Matching a wanted basal-plane phonon-limited resistivity at 300 K among crystals of space group P3m1

I had 16 crystals of space group P3m1 and wanted one with a basal-plane phonon-limited resistivity at 300 K of 35.39 μΩ cm, give or take 1.00 μΩ cm. Using PBEsol in the unnamed plane-wave code, I calculated the basal-plane phonon-limited resistivity at 300 K for one candidate after another.

Here is the Drude plasma energy of each candidate, as found in earlier calculations.

```
candidate  Drude plasma energy (eV)
AlCuIrRu                       4.82
Hf2TaC2N                       5.54
AgRhRu2                        6.72
Ga2InAsN2                      2.35
Al3NiPt                        5.34
InCuAuSn                       7.32
AgPt2Ru                        5.35
Hf2WCN2                        3.88
AgIrRuMo                       6.12
HfTiWC3                        4.33
Al3CoNiRu                      4.34
In3NiAg                        5.31
VMoC                           5.14
TaWMo                          7.29
AlCuAg2                        7.16
Pt2RhIr                        6.70
```

Among crystals of space group P3m1, earlier results suggest that a higher Drude plasma energy mostly goes with a lower basal-plane phonon-limited resistivity at 300 K. That gave me a way to choose.

First up is Pt2RhIr, with a basal-plane phonon-limited resistivity at 300 K of 10.94 μΩ cm.

The result is below the target, so I picked VMoC, whose Drude plasma energy is lower at 5.14 eV. It gives 12.29 μΩ cm.

The value is too low, so the next candidate has a lower Drude plasma energy: Hf2WCN2, at 3.88 eV, giving 34.80 μΩ cm.

That value is what I was looking for, so the search ends with this crystal.